**Tuning the minimum optical phonon frequency of HfO2 (P4_2/nmc) by strain along [001] under uniaxial stress**

At which strain along [001] under uniaxial stress does the minimum optical phonon frequency of HfO2 (P4_2/nmc) come to 52.15 cm⁻¹? The answer is found by calculations with PBE in VASP 6.6.1. A deviation of up to 1.00 cm⁻¹ is accepted. Calculations are restricted to the settings -1, -0.5, 0, +0.5 and +1 %.

At 0 %, the first run gives 41.66 cm⁻¹. The first value falls short of the target. To find the direction, a second run is made at -0.5 %. Its result is 47.23 cm⁻¹. A linear estimate from the last two runs puts the target near -0.94 %. The closest setting that can be used is -1 %. It gives 52.70 cm⁻¹. The result is close enough to the target. The search finishes after three runs.